The pressure at which the minimum direct gap of AlBN2 (P-62m) reaches 2.231 eV within 0.020 eV is sought. It is determined by LDA calculations with GPAW 26.7.0. Prior to these calculations, the structures had been relaxed with rev-vdW-DF2. Calculations can be carried out only at 0, 1, 2 and 4 GPa.

A first run is made at 1 GPa, giving 2.458 eV. Too high. A second run at 2 GPa is needed to establish the direction and gives 2.368 eV. The linear estimate based on the last two runs is 3.5 GPa. Taking the nearest available setting, 4 GPa, yields 2.221 eV. This is within the tolerance, and the search ends.